Setting the in-plane stress of MgTe (NiAs type) by adjusting the biaxial strain in the (10-10) plane

We want the biaxial strain in the (10-10) plane at which MgTe (NiAs type) has an in-plane stress of 0.8 GPa, give or take 0.2 GPa, and find it with PBEsol in VASP. We can run calculations at -2, -1, +1 and +2 % and at no other settings.

At -1 %, the first value obtained is -1.0 GPa. So far the result is too low, and we know that more stretching needs more tensile stress. That points to +2 % as the next setting. It gives 1.7 GPa. The linear estimate based on the last two results is about +1.0 %, so the next run is at +1 %, the nearest available setting. It gives 0.9 GPa. This meets the target of 0.8 GPa within the tolerance, so no further runs are needed.